Which value of the share of Ge replaced by Si gives Ge2N2O (Imm2) the wanted band gap

We sought the share of Ge replaced by Si at which the band gap of Ge2N2O (Imm2) reaches 3.514 eV, within 0.100 eV. The band gap was calculated with PBE in VASP 6.6.1. Only 0, 25, 50, 75 and 100 % are available as settings for the runs.

The first run, at 0 %, gives 2.474 eV. The result of the first run was too low. That run used a setting at the end of the range, so only one side was left to search. With 50 %, the value was 3.511 eV. The target was 3.514 eV, and this result is within the tolerance. The search ended after two runs.